The aim was to find which of 12 point defects in crystals that contain antimony had a change in volume per atom of −1.5 %, within 0.1 %. The change in volume per atom was calculated with r2SCAN in VASP 6.6.1, one candidate at a time.

Values of the distance to the site's neighbours, taken from earlier calculations, were available for all candidates and are listed below.

| candidate | crystal structure | defect | mean distance to neighbours (Å) |
|---|---|---|---|
| MgSnSb2 | R3m | B-doped, cell of 28 atoms | 2.3664 |
| NiCuSb2 | P-3m1 | 11.1% Al | 2.7139 |
| Cu3SbSe4 | I-42m | Bi-doped, cell of 32 atoms | 2.7410 |
| Al2GaIn3Sb3As3 | Cm | 11.1% Ge | 2.6003 |
| Ga6SbAs5 | R3 | 20% Si | 2.3936 |
| AlGa3Sb4 | P-43m | Cd-doped, cell of 32 atoms | 2.7677 |
| ScPtSb | half-Heusler | Zr-doped, cell of 48 atoms | 2.7237 |
| In3Sb2P | P3m1 | Pb-doped, cell of 24 atoms | 2.9248 |
| Ga3SbAs2 | P3m1 | Se-doped, cell of 24 atoms | 2.6046 |
| AlIn2SbP2 | Imm2 | Sn-doped, cell of 30 atoms | 2.7061 |
| Al3Sb2As | P3m1 | Se-doped, cell of 36 atoms | 2.5781 |
| Hf6NiSb2 | P-62m | 16.7% Bi | 3.0067 |

Since earlier results for point defects in crystals that contain antimony had mostly paired a larger distance to the site's neighbours with a larger change in volume per atom, this relation was used to pick the next candidate.

The first candidate was Pb-doped In3Sb2P, with a change in volume per atom of 1.7 %.

This was too high, so a crystal with a smaller distance to the site's neighbours came next: Se-doped Al3Sb2As, with 2.5781 Å. It gave −0.7 %.

A linear estimate from the last two results placed the target near a distance to the site's neighbours of 2.4625 Å. The closest remaining candidate was Ga6SbAs5 with 20% Si, at 2.3936 Å, which gave −0.8 %.

Since the value was above the target, the search moved to a smaller distance to the site's neighbours with B-doped MgSnSb2, at 2.3664 Å, which gave −4.4 %.

The search was stopped at this point. Judged by the results and by the rule behind the search, the crystal sought should have had a distance to the site's neighbours from 2.3664 Å to 2.3936 Å. None of the untried candidates lay within these bounds. The closest value recorded, −0.8 %, belonged to Ga6SbAs5 with 20% Si.